### Screening of crystals that contain aluminium for a chosen value of the band gap

The aim is to find, among 8 crystals that contain aluminium, one with a band gap of 0.14 eV to within 0.03 eV. I compute the band gap for one candidate at a time using EV93 in VASP 6.6.1. All structures were relaxed with r2SCAN prior to the calculations reported here.

Each candidate's mean atomic mass is known in advance, as listed in the following table.

```
candidate    structure  mean atomic mass (u)
Zn2AlCuTe4       I-42m                    91
MgZnAlCuTe4        I-4                    86
AlAgSe2           P3m1                    73
AlGaCu2S4          I-4                    44
AlAgS2            P3m1                    50
AlAgO2            P3m1                    42
AlAgTe2           P3m1                    98
Al2O3             R-3c                    20
```

Since earlier results for crystals that contain aluminium mostly pair a higher mean atomic mass with a smaller band gap, I use the mean atomic mass to pick which candidate to try.

Al2O3 is calculated first and gives 6.63 eV. The result exceeds the target. I therefore choose AlAgTe2, whose mean atomic mass is higher at 98 u, and obtain 0.15 eV. This crystal matches the target of 0.14 eV within the tolerance, so it is the one I was looking for. The search took two runs.